The question was which of 12 crystals of space group P-3m1 reaches a maximum zone-centre phonon frequency without LO shift of 589.75 cm⁻¹ within 20.00 cm⁻¹, and we answered it by calculating one candidate at a time with MACE-MPA-0 in MACE 0.3.16. Below, each candidate is shown with its known mean atomic mass.

```
candidate   mean atomic mass (u)
CuIr                         128
ScAlCu2O4                     33
MgCu2SiO4                     30
Ta2Co3Si4                     72
Nb2CrCN2                      46
Ba3ZrHf2O9                    67
ZrHfRuN3                      69
HgSnPb4Te6                   159
Ti2NbAl3                      45
Hf3C2N                        96
Co2RuSi6                      43
AlGa3Cu4O8                    39
```

The choice is guided by earlier results for crystals of space group P-3m1, in which a higher mean atomic mass mostly came with a lower maximum zone-centre phonon frequency without LO shift.

We started with Ba3ZrHf2O9, which gives 745.88 cm⁻¹.

Since the result is too high, we chose Hf3C2N, whose mean atomic mass is higher at 96 u, and obtained 575.79 cm⁻¹.

This lies within the tolerance around the target of 589.75 cm⁻¹, so this crystal is the one sought, found after two runs.